## On the biaxial strain in the (001) plane required for a chosen band gap in CsCl (CsCl type)

For CsCl (CsCl type), the band gap is to be brought to 6.75 eV, within 0.01 eV, by varying the biaxial strain in the (001) plane. Calculations with HSE06 in PySCF 2.15.1 supply the values. Relaxation of the structures was done separately, with PBEsol, before the present calculations. Only the settings -1.5, -0.75, 0, +0.75 and +1.5 % can be computed.

Run one is made at 0 % and gives 6.70 eV. This is too low, and one run does not show which direction to take. A second run at +0.75 % gives 6.61 eV.

The last two runs, joined by a straight line, meet the target near −0.42 %. Of the available settings, −0.75 % is closest. It gives 6.74 eV. The search ends here, after three runs. The result is within the tolerance.